### Strain along [010] under uniaxial stress as a control on the transverse strain of NiPdSi2 (Pmn2_1)

This exercise finds the strain along [010] under uniaxial stress giving NiPdSi2 (Pmn2_1) a transverse strain of -0.50 %, within 0.10 %. All runs are PET-MAD-S 1.6 calculations in UPET. The choice of settings is limited to -2.4, -1.2, +1.2 and +2.4 %.

Starting at +2.4 % gives -1.02 %. The value so far is too low. Since a crystal that is stretched in one direction usually shrinks across it, the next run uses +1.2 %. It gives -0.53 %. This falls within the tolerance. The search is complete after two runs.